Choosing one of the crystals that contain boron by its formation energy

My aim was to find a crystal among 15 crystals that contain boron with a formation energy of 0.2313 eV/atom, allowing a deviation of 0.0300 eV/atom. Each candidate was calculated separately with PBE+D3(BJ) in VASP.

The following table shows the mean nearest-neighbour distance of the candidates, as known from earlier calculations.

| candidate | mean nearest-neighbour distance (Å) |
|---|---|
| In3B5Sb8 (P3m1) | 2.39 |
| ScB3As2N6 (P3m1) | 1.75 |
| BSbP2 (P-3m1) | 2.11 |
| AlB3P4 (C2/m) | 1.91 |
| B2SbAs3 (P-3m1) | 2.10 |
| Al2In3B3N8 (Pmm2) | 1.68 |
| AlB5N6 (P-6m2) | 1.53 |
| AlB5As3N3 (C2) | 1.63 |
| AlGa3B4As4N4 (P-6m2) | 1.89 |
| Ga3B3AsN5 (P3m1) | 1.75 |
| Al2B2As3P (P-6m2) | 2.20 |
| ScB7N8 (P-6m2) | 1.55 |
| Al2B4P3N3 (Cm) | 1.64 |
| AlBP2 (P-3m1) | 2.11 |
| VSnBC (R3m) | 1.98 |

I chose the next candidate based on earlier results for crystals that contain boron, where a larger mean nearest-neighbour distance usually comes with a higher formation energy.

The first candidate I calculated was AlB3P4, and its formation energy came out as 0.0397 eV/atom. Since the result was below the target, I moved to a larger mean nearest-neighbour distance and tried B2SbAs3 (2.10 Å), which gave 0.2321 eV/atom. So this is the crystal I was searching for, and I stopped at this point.